The aim was to identify, among 9 crystals of space group Pnma, a crystal whose maximum zone-centre phonon frequency without LO shift is 133 cm⁻¹ to within 10 cm⁻¹, with each candidate calculated in turn by PET-MAD-S 1.6 in UPET. Earlier calculations provide the volume per atom for every candidate, as summarized below.

| candidate | volume per atom (Å³) |
|---|---|
| HfTaSi | 17.422 |
| HfPtSi | 16.003 |
| ZrPtSi | 16.381 |
| RbTlTe | 42.390 |
| TiPtSi | 14.800 |
| TlPbI3 | 41.727 |
| ThPd | 24.151 |
| CuPSe | 19.363 |
| CuAsS2 | 19.837 |

Among crystals of space group Pnma, a larger volume per atom has mostly gone with a lower maximum zone-centre phonon frequency without LO shift in earlier results, and the choice of candidates is guided by this.

We began with TiPtSi, whose maximum zone-centre phonon frequency without LO shift comes out as 428 cm⁻¹. With the result above the target, we turned to TlPbI3, whose volume per atom of 41.727 Å³ is larger, and found 119 cm⁻¹. Since the result falls short of the target, we moved to a smaller volume per atom and calculated ThPd (24.151 Å³), obtaining 135 cm⁻¹. As this value agrees with 133 cm⁻¹ within the tolerance, this is the crystal sought, and the search ends here.